Calculations with PET-OMat-S in UPET were used to locate the share of Se replaced by Ge at which the lattice parameter a of Cu2ZnSnSe4 (I-42m) came to 5.7514 Å, within 0.0002 Å. Only the settings 0, 6.25, 12.5 and 25 % were available for the calculations.

A first calculation was performed at 25 % and yielded 5.7092 Å.

An extreme setting was used first, and its result was too low. This left settings on one side only. Of these, 6.25 % was calculated next, with a result of 5.7514 Å.

This met the target of 5.7514 Å within the tolerance, completing the search after two runs.